## Finding the strain along [1-100] under uniaxial stress at which TaCuN2 (R-3m) reaches a target volume per atom

Here is how I found the strain along [1-100] under uniaxial stress at which TaCuN2 (R-3m) has a volume per atom of 12.14 Å³, to within 0.01 Å³. All runs were done with PET-OMAD-S in UPET. I should add that I can only run the calculations at -3, -2, -1 and 0 % and at nothing in between.

To begin with I tried 0 %, which gave 12.21 Å³. The value so far was too high, and since stretching a crystal usually gives it more volume, the next setting had to lie on the side that corrects this. I chose -2 %, which gave 12.07 Å³. On a straight line through the previous two points the target falls at about -1.0 %. Taking the nearest setting, -1 %, gave 12.14 Å³. Since this lies within the tolerance, the search was complete after three runs.